The aim of this search is to find the pressure at which the mean nearest-neighbour distance of CoSi2 (fluorite) reaches 2.276 Å, within 0.001 Å. The question is answered with PET-OMAD-S calculations in UPET 0.3.1. The calculations are possible at the settings 0, 1.5, 3, 4.5 and 6 GPa and at no others.

Starting at 1.5 GPa, the calculation returns 2.295 Å. So far the value is too high. Since pressure usually brings the atoms closer together, the next setting should lie on the side that corrects this, and 4.5 GPa was chosen. It gave 2.283 Å. A straight line through the last two results reaches the target at about 6.3 GPa. The nearest available setting is 6 GPa, which gives 2.276 Å. With this result the target of 2.276 Å is met within the tolerance, and the search ends.